# Dependence of the density of Co2NiPt (C2/m) on biaxial strain in the (001) plane

The aim was to find the biaxial strain in the (001) plane at which the density of Co2NiPt (C2/m) reached 12.026 g/cm³, within 0.020 g/cm³. This was determined by calculations with MACE-MPA-0 in MACE. No settings other than 0, +1.2, +2.4 and +3.6 % could be used for the runs.

The first run, at 0 %, gave 12.452 g/cm³. The current value was too high, and because stretching a crystal usually lowers its density, the search turned to the side this implied. At +2.4 % the result was 12.158 g/cm³. The last two results, joined by a straight line, pointed to roughly +3.5 %. Since +3.6 % was the nearest available setting, the run was made there, giving 12.030 g/cm³. The search was completed at +3.6 %, where the value of 12.030 g/cm³ met the target.